# Finding the pressure that gives WMoO6 (Cmm2) a chosen minimum direct gap

Suppose we need the minimum direct gap of WMoO6 (Cmm2) to be 0.965 eV, within 0.010 eV. We find the pressure that achieves this by calculating with PBE in CP2K at one setting after another. Runs were not possible at arbitrary settings. We could use 0, 3, 6 and 9 GPa and no others.

The first run, at 0 GPa, gives 1.073 eV. With the starting setting at one extreme and its result too high, the remaining options all lay in one direction. Following that direction, 3 GPa was run next and gave 1.026 eV. A straight line through the last two runs reaches the target at about 6.9 GPa. The nearest available setting is 6 GPa, which gives 0.986 eV. Since the last step helped but did not reach the target, we take 9 GPa, further along, and get 0.938 eV. Neither 6 GPa nor 9 GPa gives a result within the tolerance, although the target of 0.965 eV lies between them and they are neighbours among the available settings. We therefore take 6 GPa as the closest, with 0.986 eV. If the result changed linearly between the two, the target would be reached at about 7.3 GPa.

To see the runs side by side, the table below gives each of them in the order it was carried out.

```
pressure (GPa),minimum direct gap (eV)
0,1.073
3,1.026
6,0.986
9,0.938
```